## Tuning the band gap of SnS2 (CdI2 type) by biaxial strain in the (0001) plane

Target: band gap of SnS2 (CdI2 type) equal to 1.77 eV, tolerance 0.02 eV. Variable: biaxial strain in the (0001) plane. Method: HSE06@PBE. Program: GPAW. The crystal structures were relaxed beforehand with PBE+D3(BJ). Runs are available only at the following settings: -2.4, -1.2, 0, +1.2 and +2.4 %.

The first run is made at 0 % and gives 2.05 eV.

Result too high. To establish the direction, the next run is at -1.2 %: 2.12 eV.

The opposite direction is required. At +1.2 %, the value is 1.92 eV.

A straight line through the last two runs reaches the target at about +3.0 %. The nearest available setting is +2.4 %, which gives 1.76 eV.

The result agrees with the target of 1.77 eV within the tolerance. The search is complete after four runs.